Among 11 crystals that contain tellurium, I want one whose mean nearest-neighbour distance is 1.9855 Å, within 0.0100 Å. I run PBE+D3 in CP2K 2026.2, one candidate after another. Each candidate with its known mean atomic mass:

```
candidate  structure  mean atomic mass (u)
GaTe        P6_3/mmc                 98.66
LiAlTe2         Amm2                 72.28
Hg4Te2SeS         Pm                146.07
ZnCd4Te5        Imm2                115.30
TeO2        P4_32_12                 53.20
HgPbTe2         P3m1                165.75
Zn3CdTe4       P-43m                102.37
Zn2TeSe        P-4m2                 84.33
MgCd2Te3       I-4m2                105.32
AsTe3H           R-3                 91.75
Al2TeSe          R3m                 65.13
```

My choice follows earlier results for crystals that contain tellurium, in which the mean nearest-neighbour distance is mostly larger where the mean atomic mass is higher.

I start with MgCd2Te3. Its mean nearest-neighbour distance comes out at 2.8209 Å. The result is above the target, so the next pick has a lower mean atomic mass. That is TeO2, with 53.20 u, and it gives 1.9917 Å. This crystal meets the target. Done after two runs.